The question was at which biaxial strain in the (0001) plane the maximum zone-centre phonon frequency without LO shift of MgZnO2 (R3m) came to 605.10 cm⁻¹, within 1.00 cm⁻¹. This was answered by PBEsol calculations in VASP. Only the settings 0, +0.8, +1.6 and +2.4 % were available for runs.

Started at 0 %. Result: 611.91 cm⁻¹. The first run had used a setting at one end of the range, and its result was too high. Only settings on one side were left, so +0.8 % came next. It gave 604.45 cm⁻¹. The result lay within the tolerance, so the search stopped there. By interpolation between the runs, the setting for exactly 605.10 cm⁻¹ was about +0.730 %.